**Selecting a crystal by effective hole mass among crystals of space group P3m1 that contain selenium**

Task: among 15 crystals of space group P3m1 that contain selenium, find one with an effective hole mass of 0.34 mₑ (tolerance 0.01 mₑ). Method: PBEsol, in the unnamed code, one candidate per run.

The minimum direct gap of each candidate is known from earlier calculations:

| candidate | minimum direct gap (eV) |
|---|---|
| Zn3HgSe2S2 | 0.705 |
| Mg3Zn3SeS5 | 1.814 |
| MgCd5Te4Se2 | 0.429 |
| MgCd5Te3Se3 | 0.350 |
| BeCd5Se3S3 | 0.588 |
| MgCdSe2 | 1.299 |
| Zn5CdTe5Se | 0.419 |
| Mg3Cd3SeS5 | 1.182 |
| Ge3TeSeS | 0.374 |
| Zn6Se5S | 1.309 |
| Mg2Zn2SeS3 | 1.790 |
| Zn3HgSeS3 | 0.792 |
| Mg2ZnCdSe4 | 1.257 |
| Zn3Cd3Se2S4 | 1.110 |
| Zn2TeSe | 0.472 |

Earlier results for crystals of space group P3m1 that contain selenium show that those with a larger minimum direct gap mostly have a larger effective hole mass. This guides the choice among the candidates.

Starting with Zn5CdTe5Se, the effective hole mass comes out as 0.24 mₑ. Since the last result is too low, the next candidate has a larger minimum direct gap: Zn3Cd3Se2S4, at 1.110 eV, giving 0.32 mₑ. A straight line through the last two results puts the target at a minimum direct gap of about 1.283 eV. Nearest among those left: MgCdSe2 (1.299 eV), which gives 0.34 mₑ. This meets the target of 0.34 mₑ, so the search ends with this crystal.